Using PBEsol in VASP, we compute the electron affinity of 14 films that contain phosphorus one by one until a candidate reaches 4.1 eV within 0.1 eV. All calculations use structures that we first relax with PBE.

Earlier calculations give the following values of band gap for the candidates.

```
candidate	crystal structure	film	band gap (eV)
In2SbP(11-20)	P3m1	17.8 Å	0.2
AlInP2(11-20)	R3m	10.1 Å	1.1
Al3AsP2(100)	I-4m2	9.9 Å	0.8
AlInAsP(11-20)	R3m	8.2 Å	1.3
Al3B2P5(100)	Imm2	3.6 Å	1.4
AlBPN(11-20)	P3m1	6.3 Å	1.8
Al2GaIn2P5(11-20)	R3m	6.0 Å	0.6
In3SbP2(100)	I-4m2	4.4 Å	1.0
Al4SbAsP2(010)	Cm	4.1 Å	1.9
Si2P2O(010)	Cmc2_1	12.7 Å	1.0
In5Sb3P2(110)	–	12 Å, P at the surface	0.2
Al2In3P5(11-20)	R3m	6.1 Å	0.7
GaInP2(11-20)	P3m1	8.1 Å	1.6
InBP2(11-20)	R3m	3.7 Å	1.1
```

The choice of candidates follows a trend seen in earlier results for films that contain phosphorus. In these, a larger band gap usually comes with a smaller electron affinity. The first candidate is GaInP2(11-20), whose electron affinity comes out at 3.8 eV. The value falls short of the target. We therefore choose AlInAsP(11-20), whose band gap is smaller at 1.3 eV, and obtain 4.0 eV. This crystal is therefore the one we look for, and the search ends.